## Finding the biaxial strain in the (0001) plane that gives InAlSb2 (P3m1) a target mean nearest-neighbour distance

Which biaxial strain in the (0001) plane brings the mean nearest-neighbour distance of InAlSb2 (P3m1) to 2.6928 Å, give or take 0.0006 Å? The answer comes from PBEsol calculations in GPAW. No values are stored for settings other than -1.5, -1, -0.5 and 0 %.

A first calculation at 0 % yields 2.7052 Å.

It is known that stretching a crystal usually moves its atoms apart. With the current value too high, the next setting is -1 %, and it gives 2.6968 Å.

A linear estimate from the previous two runs gives about -1.48 %. Next comes -1.5 %, the nearest available setting, with 2.6926 Å.

With the target of 2.6928 Å met within the tolerance, the search ends.